Which of these 12 crystals of space group P3m1 that contain carbon reaches a formation energy of 0.3966 eV/atom, within 0.0600 eV/atom? Candidates are calculated singly with LDA in VASP 6.6.1.

From earlier calculations, the candidates have the following values of volume per atom.

```
candidate     volume per atom (Å³)
Si2GeC                        14.9
V4WCN4                         8.7
Ti2Cr2SiC3                    10.0
WSi3C4                        10.8
NbCr2Al2MoC2                  12.1
TaNbCrC3                      10.0
Nb4WCN4                       10.6
Si3Sn2C                       20.8
SiSnPbC                       19.9
Ta4WCN4                       10.5
MoSi3C4                       10.8
HfNbCr2Al2C2                  12.7
```

Earlier results for crystals of space group P3m1 that contain carbon show that a larger volume per atom mostly goes with a higher formation energy. This guides the choice.

First, WSi3C4. Its formation energy comes out as 0.0400 eV/atom. This is too low, so a crystal with a larger volume per atom comes next: HfNbCr2Al2C2, with a volume per atom of 12.7 Å³. It gives -0.3772 eV/atom. HfNbCr2Al2C2 goes the wrong way, contrary to the rule of thumb. So volume per atom is not the whole story. We go on. To bring the value up, we choose a larger volume per atom. Si2GeC has 14.9 Å³ and gives 0.3595 eV/atom. This is the one looked for. It agrees with 0.3966 eV/atom within the tolerance.